A formation energy of -0.35 eV/atom, to within 0.04 eV/atom, is wanted from among 10 crystals that contain aluminium. The formation energy is worked out in the unnamed code with r2SCAN, one crystal at a time.

The volume per atom of every candidate is already known from earlier calculations. The values are these.

```
candidate              volume per atom (Å³)
Al4GeSb2Se (I-42m)                     26.6
AlWS4 (C2/m)                           19.0
LaAlSi (P-6m2)                         23.1
Al6Ni2PtRh3 (P4mm)                     12.9
Al2In2BiAs3 (Pm)                       27.7
AlIn (P4/mmm)                          21.3
Ti2Al2NiCu2Pt (P-4m2)                  13.6
LaAl3 (P6_3/mmc)                       24.8
ZnAlSbSe (R3m)                         26.2
AlCo (CsCl type)                       11.3
```

Among crystals that contain aluminium, a larger volume per atom has mostly gone with a higher formation energy in earlier results. The search uses this as a guide, within crystals that contain aluminium. The first candidate is AlCo, with a formation energy of -0.55 eV/atom. The result falls short. Choosing a larger volume per atom leads to Ti2Al2NiCu2Pt (13.6 Å³), which gives -0.64 eV/atom. The result for Ti2Al2NiCu2Pt moved away from the target, against the rule of thumb. So volume per atom is not all that counts. The search continues. Since the value is too low, AlWS4 is chosen for its larger volume per atom of 19.0 Å³. Its result is -0.80 eV/atom. AlWS4 does not follow the guide: its result is further off. Volume per atom alone does not decide the matter, and the search continues. Since the value is too low, ZnAlSbSe is chosen for its larger volume per atom of 26.2 Å³. Its result is -0.53 eV/atom. Since the value is too low, Al2In2BiAs3 is chosen for its larger volume per atom of 27.7 Å³. Its result is -0.35 eV/atom. Having found the crystal that meets the target, the search stops after five runs.